The question here is which biaxial strain in its plane brings the mean nearest-neighbour distance of HfPtSe3S (single layer) to 2.5023 Å, within 0.0006 Å. We answer it with PBEsol calculations in VASP. The choice is limited to the settings that can actually be calculated, namely 0, +1, +2 and +3 %.

To begin with, a run at +2 % gives 2.5066 Å. With the current value too high, we can use a simple physical fact. Stretching a crystal usually moves its atoms apart. Following this, the search moves to +1 % and obtains 2.5021 Å. That is within the tolerance, so the search ends here after two runs.